Search among crystals that contain phosphorus for a target density of states near the Fermi level

The aim was to find which of 9 crystals that contain phosphorus had a density of states near the Fermi level of 0.653 states/eV per atom, within 0.020 states/eV per atom. The density of states near the Fermi level was calculated with r2SCAN in Quantum ESPRESSO for one candidate at a time. Structural relaxation had been carried out separately, with rev-vdW-DF2, prior to these calculations.

The candidates are listed below together with their mean atomic mass, which was known in advance.

| candidate | mean atomic mass (u) |
|---|---|
| CrWP2Cl2 (P-6m2) | 61.4 |
| MoPI (P-6m2) | 84.6 |
| NiBPN (P-6m2) | 28.6 |
| WPI (P-6m2) | 113.9 |
| B2PN (P-3m1) | 16.7 |
| WMoP2Cl2 (P-6m2) | 68.8 |
| TiWP2Cl2 (P-6m2) | 60.8 |
| RuWP2Cl2 (P-6m2) | 69.6 |
| Al2PN (P-3m1) | 24.7 |

For crystals that contain phosphorus, previous results indicated that the mean atomic mass and the density of states near the Fermi level mostly rose together, those with a higher mean atomic mass having a higher density of states near the Fermi level. This informed the selection.

The search began with B2PN, which gave a density of states near the Fermi level of 0.268 states/eV per atom. As the value fell short of the target, the next candidate was WMoP2Cl2, whose mean atomic mass was higher at 68.8 u. The result was 0.665 states/eV per atom. With this result the search was complete, as the crystal met the target.